Can one of 13 crystals of space group P3m1 that contain carbon reach an elastic constant C44 of 78 GPa? A match within 3 GPa counts. We test candidates one after another with SevenNet-l3i5, run in SevenNet 0.13.0.

For each candidate, the formation energy comes from earlier calculations. They are listed here.

| candidate | formation energy (eV/atom) |
|---|---|
| Nb5MoC3N3 | -0.62 |
| Ta2WCN2 | -0.59 |
| TiWC | -0.50 |
| Ti3V3Si2C4 | -0.75 |
| Nb3VCN3 | -0.79 |
| TaGeSnC | 0.60 |
| TiAl2W3C2 | -0.26 |
| Si2GeSnC2 | 0.35 |
| HfVCN | -0.96 |
| TaSi7Ge4C4 | 0.19 |
| NbSi7C8 | -0.18 |
| TaSi2C3 | -0.13 |
| Ti2NbP2C | -0.99 |

A rule of thumb guides the next pick. In earlier results for crystals of space group P3m1 that contain carbon, those with a higher formation energy mostly have a lower elastic constant C44.

The search begins with Nb3VCN3. The calculation gives 103 GPa. Too high. TiWC has a higher formation energy, namely -0.50 eV/atom, so it comes next. It gives 83 GPa. That is too high. So the next crystal should have a higher formation energy. We pick TiAl2W3C2, with -0.26 eV/atom. It gives 62 GPa. The search ends here without a match. Going by the results so far and the rule behind the search, the wanted crystal should have a formation energy between -0.50 eV/atom and -0.26 eV/atom. None of the untried candidates falls in that range. The closest result came from TiWC, at 83 GPa.